This entry finds the biaxial strain in its plane at which the film height of PbSeO3 (single layer) reaches 2.74 Å, within 0.02 Å. Calculations with PBEsol in Quantum ESPRESSO supply each value. Runs are possible at -1.5, 0, +1.5 and +3 % only.

A first run at 0 % returns 2.62 Å. That falls short of the target. To learn which way to go, a second run at +3 % follows and returns 2.41 Å. A straight line through the two latest results meets the target near -1.7 %. The closest available setting is -1.5 %, which gives 2.75 Å. This result is close enough to 2.74 Å, and the search ends after three runs.